Finding the biaxial strain in the (0001) plane that gives In3GeSbSe7 (P3m1) the minimum direct gap we want

We now use VASP and PBE0 to find out at what biaxial strain in the (0001) plane the minimum direct gap of In3GeSbSe7 (P3m1) comes to 1.555 eV, allowing a tolerance of 0.009 eV. Note for beginners: the structures were not relaxed with the same method. That step was done beforehand with rVV10. Runs are possible at -2.25, -1.5, -0.75 and 0 %, and at no other settings in between or beyond these.

The first run, at -2.25 %, gives 1.737 eV.

Our first run sat at one end of the range of settings, and the value it gave was too high. The only way forward is towards the other end, so we try -0.75 % next and obtain 1.616 eV.

A linear estimate from the last two runs points to about +0.01 %. The nearest setting we can use is 0 %, and it gives 1.555 eV.

This lies within the tolerance, so the search is finished after three runs.